We ask at which biaxial strain in the (010) plane the strain normal to the plane of ZrTaSiGe (Pmm2) reaches -0.85 %, within 0.10 %, and answer with PET-OMat-S calculations in UPET. Runs are available at -1, -0.5, +0.5 and +1 % and at no other setting.

Our first run uses -1 % and returns 1.55 %. With the value too high, the study turns to the side that the physics favours, because a crystal that is stretched in a plane usually gets thinner across it. It runs +0.5 % and obtains -0.43 %. The last two runs define a straight line that hits the target at about +0.82 %. We calculate at the nearest available setting, +1 %, which gives -0.90 %. The value is close enough to the target, so the search concludes after three runs.